# A prescribed mean nearest-neighbour distance for ScInN2 (R-3m) and the biaxial strain in the (0001) plane required to reach it

The biaxial strain in the (0001) plane at which the mean nearest-neighbour distance of ScInN2 (R-3m) attains 2.299 Å, to within 0.001 Å, is to be determined. For this purpose, calculations are carried out with PBE using VASP. The settings open to calculation are restricted to -0.5, 0, +0.5 and +1 %.

The search is begun at −0.5 %, where 2.287 Å is obtained. The value obtained so far is too low. Since stretching a crystal usually moves its atoms apart, the next run is made at +0.5 %, which gives 2.299 Å. Since this falls within the tolerance, the search is complete, two runs having been made.